Crystals of space group P-3m1 selected by their transverse speed of sound

Among 10 crystals of space group P-3m1, we search for one whose transverse speed of sound equals 3.7 km/s to within 0.1 km/s. Each candidate is calculated in turn with PET-MAD-S 1.6 in UPET.

Each candidate's mean atomic mass, known beforehand, appears in the table below.

| candidate | mean atomic mass (u) |
|---|---|
| Ti2MoN3 | 39.0 |
| CsRe2BiO8 | 70.2 |
| Zr2MoN3 | 53.4 |
| SiSn | 73.4 |
| RbKZrF6 | 36.6 |
| InCu2Au | 109.7 |
| ZrNbN2 | 53.0 |
| SrHfB2C2 | 52.0 |
| Hf2MoN3 | 82.5 |
| Ga2Ag9Sn | 102.4 |

For crystals of space group P-3m1, earlier results indicate that the transverse speed of sound is mostly lower where the mean atomic mass is higher. This relation helps in choosing which candidate to try.

The search starts with Ga2Ag9Sn, whose transverse speed of sound is found to be 1.3 km/s. As the value is too low, the next candidate should have a lower mean atomic mass. For ZrNbN2, with 53.0 u, the calculation gives 3.7 km/s. The search thus ends with this crystal, which matches the target of 3.7 km/s within the tolerance. In total it took two runs.